The aim is to find, among 8 crystals of two elements, one with an elastic constant C11 of 71 GPa to within 10 GPa. I compute the elastic constant C11 for one candidate at a time using PBEsol in VASP. The table gives the volume per atom of every candidate, as obtained in earlier calculations.

| candidate | structure | volume per atom (Å³) |
|---|---|---|
| Co3Rh | Cu3Au type | 11.335 |
| Mg2Cu | antifluorite | 20.024 |
| La3In | Cu3Au type | 30.670 |
| CuPd3 | I4/mmm | 13.832 |
| ThN | rock salt | 16.848 |
| SrMg2 | P6_3/mmc | 30.447 |
| VAl3 | I4/mmm | 14.419 |
| Pd3Mo | I4/mmm | 14.499 |

Since earlier results for crystals of two elements mostly pair a larger volume per atom with a lower elastic constant C11, I use the volume per atom to pick which candidate to try.

I start with Co3Rh, whose elastic constant C11 comes out as 304 GPa. Since the value is too high, the next candidate should have a larger volume per atom. I take Mg2Cu (20.024 Å³), which yields 80 GPa. I therefore take this crystal as the one I was looking for, since its result meets the target within the tolerance. In total I made two runs.